Using vdW-DF-cx in SIESTA 5.4.2, we calculate the electron affinity of one candidate after another from 12 films that contain aluminium until one comes within 0.1 eV of 4.6 eV. The calculations use structures that had previously been relaxed with PBE.

Each candidate's band gap, known from earlier work of this kind, is given in the table that follows.

| candidate | crystal structure | film | band gap (eV) |
|---|---|---|---|
| TaAlN2O(010) | Cc | 12.2 Å | 1.405 |
| ScAl2InO6(001) | P2_1/c | 5.1 Å | 2.155 |
| AlGa2SbAs2(100) | I-4m2 | 4.2 Å | 1.146 |
| Al4InSb5(100) | Imm2 | 6.7 Å | 0.200 |
| Al3In2N5(11-20) | – | 8 Å, In at the surface | 0.962 |
| AlBN2(11-20) | P3m1 | 4.3 Å | 1.528 |
| Sc2Al3N5(11-20) | – | 8 Å, Sc at the surface | 2.297 |
| AlN(11-20) | – | 8 Å, Al at the surface | 2.734 |
| Al4SiC2(11-20) | R-3m | 7.1 Å | 0.281 |
| Al3Ga2N5(11-20) | – | 8 Å, Ga at the surface | 2.358 |
| Ga3AlN4(10-10) | – | 11 Å, Al at the surface | 1.617 |
| Al2O3(110) | C2/m | 11.4 Å | 3.177 |

Earlier results for films that contain aluminium show that those with a larger band gap mostly have a smaller electron affinity. This guides the choice of the next candidate.

1. Starting with Al2O3(110), we obtain an electron affinity of 3.4 eV.
2. As the result lies below the target, the next choice is Ga3AlN4(10-10), with a smaller band gap of 1.617 eV. It gives 3.8 eV.
3. That is too low, so the next candidate is a crystal with a smaller band gap: Al3In2N5(11-20), whose band gap is 0.962 eV. It gives 4.0 eV.
4. The result is below the target. We therefore move to a smaller band gap and take Al4SiC2(11-20) (0.281 eV), which gives 3.8 eV.
5. With Al4SiC2(11-20) the value moved in the wrong direction, which shows that band gap does not decide everything. The search continues. Since the value falls short of the target, the next candidate should have a smaller band gap. This is Al4InSb5(100), at 0.200 eV, which yields 4.6 eV.

Since this agrees with 4.6 eV, the crystal sought has been found, after five runs.